Search over biaxial strain in the (001) plane for a target volume per atom of SiGe2SnO8 (C2/m)

Which biaxial strain in the (001) plane gives SiGe2SnO8 (C2/m) a volume per atom of 9.89 Å³, to within 0.03 Å³? This is determined by calculations with rigid-ion Morse in LAMMPS 22 Jul 2025. Only the settings -3, -1.5, 0, +1.5 and +3 % are available for runs.

At 0 %, the result is 9.73 Å³.

Because stretching a crystal usually gives it more volume, a value that is too low calls for a move toward +3 %. That run gives 10.05 Å³.

The last two results, joined by a straight line, reach the target at about +1.5 %. At +1.5 %, the nearest available setting, the result is 9.89 Å³.

That meets the target of 9.89 Å³. Search complete.